**Finding the shear strain between [110] and [001] that gives In2AsP (P-4m2) a chosen minimum direct gap**

What shear strain between [110] and [001] gives In2AsP (P-4m2) a minimum direct gap of 0.873 eV, within 0.007 eV? HSE06 calculations in VASP 6.6.1 provide the answer. Relaxation of the structures was done separately, with PBEsol. The choice is limited to 0, +1.2, +2.4 and +3.6 %, since runs are possible only there.

The first run, at 0 %, gives 0.960 eV. At the first setting, which lies at one end of those available, the value is too high. It follows that the next candidate is +1.2 %. This run gives 0.921 eV. A straight line through the last two runs reaches the target at about +2.7 %. The nearest available setting, +2.4 %, gives 0.872 eV. The result is within the tolerance, and no further run is needed.